The aim here is a product of resistivity and mean free path of 6.47 ×10⁻¹⁶ Ω m² for HfN (rock salt), to within 0.04 ×10⁻¹⁶ Ω m², by adjusting the biaxial strain in the (110) plane. Each trial is a calculation with PBEsol in VASP. It helps to keep in mind that the calculations cover just -1.2, 0, +1.2 and +2.4 %, and nothing beyond these settings.

We begin at 0 %, which gives 6.39 ×10⁻¹⁶ Ω m². The value is below the target, but from one run we cannot yet tell which way the setting should change. A second run at -1.2 % gives 6.37 ×10⁻¹⁶ Ω m². The last step went the wrong way, so the next run is at +1.2 %, on the other side. It gives 6.57 ×10⁻¹⁶ Ω m². No available setting hits the target. The neighbouring settings 0 % and +1.2 % bracket 6.47 ×10⁻¹⁶ Ω m², yet both results miss it by more than the tolerance allows. The nearest is 0 %, which gives 6.39 ×10⁻¹⁶ Ω m², and a linear estimate between them places the target at roughly +0.5 %.